**Pressure as a control on the volume per atom of LiV4BiO12 (P-1)**

We ask at which pressure the volume per atom of LiV4BiO12 (P-1) reaches 10.329 Å³, within 0.050 Å³, and answer this with LDA+U calculations in SIESTA 5.4.2. Calculations are available only at the following settings: 0, 2.5, 5, 7.5 and 10 GPa.

A first calculation at 0 GPa gives a value of 11.376 Å³.

The current value is too high, and the physics offers a clear guide here: pressure lowers the volume per atom. Following this, the search turns to 5 GPa, where the value is 10.842 Å³.

A linear estimate from the last two results places the target near 9.8 GPa. We therefore run at 10 GPa, the closest available setting, and obtain 10.330 Å³.

That result is close enough to the target, so no further runs are needed. In total the search took three runs.